Calculations with WC in SIESTA show at which biaxial strain in the (001) plane the band gap of ZrSnPb2O6 (Pmm2) comes to 2.402 eV, within 0.010 eV. Only the settings -1, 0, +1 and +2 % are available for runs.

The first run, at 0 %, gives 2.483 eV.

This is too high. One run does not show which way to go. So a second run is made at +2 %. It gives 2.311 eV.

Drawing a straight line through the last two results gives about +0.9 %. The run at +1 %, the nearest setting, yields 2.401 eV.

This is close enough to the target of 2.402 eV. The search stops here.